Using WC in Elk 10.4.9, we calculate the minimum direct gap of 12 crystals of three elements one at a time until one comes to 2.8 eV, within 0.1 eV. The crystal structures had been relaxed beforehand with a different method, HSE06. The candidates and their known mean atomic masses are as follows.

```
candidate                  mean atomic mass (u)
LiScO2 (R-3m)                              21.0
Mg3SbN (Pm-3m)                             41.7
CuScO2 (R-3m)                              35.1
Cd6SeS5 (P-62m)                            76.1
BaSnO3 (cubic perovskite)                  60.8
Mg3PN (Pm-3m)                              23.6
InAlSb2 (P3m1)                             96.3
ScAuO2 (R-3m)                              68.5
AlInAs2 (P3m1)                             72.9
Bi2SeO2 (I4/mmm)                          105.8
Mg3AsN (Pm-3m)                             32.4
Mg6SeS5 (P-62m)                            32.1
```

The choice is guided by what earlier results show for crystals of three elements, namely that a higher mean atomic mass mostly comes with a smaller minimum direct gap.

The first candidate is Cd6SeS5, with a minimum direct gap of 0.3 eV. To bring the value up, we pick Mg3PN, whose mean atomic mass of 23.6 u is lower. This yields 1.7 eV. The result lies below the target. We therefore move to LiScO2, with a lower mean atomic mass of 21.0 u, and obtain 3.9 eV. It is worth recording where this search finishes. The bounds on the mean atomic mass are 21.0 u and 23.6 u, fixed by the results so far and by the guiding rule, and no untried crystal falls between them. The best we managed was 1.7 eV, for Mg3PN, after three runs in total.